At which strain along [001] under uniaxial stress does the volume per atom of InP (zinc blende) come to 25.816 Å³, within 0.008 Å³? This is determined below with PET-MAD-S 1.6 in UPET. The settings considered here are restricted to -0.75, 0, +0.75 and +1.5 %.

A first calculation at 0 % gives 25.709 Å³. It is known that stretching a crystal usually gives it more volume. With the current value too low, the calculation was therefore repeated at +1.5 %, which yielded 25.816 Å³. The result is therefore sufficiently close to the target of 25.816 Å³, and no further runs were needed.